Formation energy of crystals that contain iridium and selection of a candidate

A crystal with a formation energy of -0.53 eV/atom, within a tolerance of 0.02 eV/atom, is sought among 12 crystals that contain iridium. Calculations are performed one crystal at a time, with PW91 in SIESTA.

The mean atomic mass of each candidate is already known and is listed below.

```
candidate	mean atomic mass (u)
CoNi2IrSi4 (Pm)	60.1
Co2Ni4PtIrSi8 (Cm)	60.3
Cu3Ir (Cu3Au type)	95.7
IrMo (Pmma)	144.1
PdPtIr2Si2Ge2 (Pm)	110.9
IrWO4 (Cmmm)	73.3
Ir2SiGe (Pmn2_1)	121.3
Ir4SiGe (P-6m2)	144.9
TiPd2IrSi4 (Pm)	70.7
PdIrGe (P4/nmm)	123.8
PtIr3Si2Ge2 (Pm)	121.6
Pd2PtIrSi2Ge2 (Pm)	100.2
```

For crystals that contain iridium, earlier results indicate that the formation energy is mostly higher where the mean atomic mass is higher. The candidates are chosen on this basis.

Starting with TiPd2IrSi4, a value of -0.46 eV/atom was obtained. To bring the value down, the search moved to a lower mean atomic mass: Co2Ni4PtIrSi8, with 60.3 u, gave -0.53 eV/atom. The value falls within the tolerance, so the search was stopped at this crystal.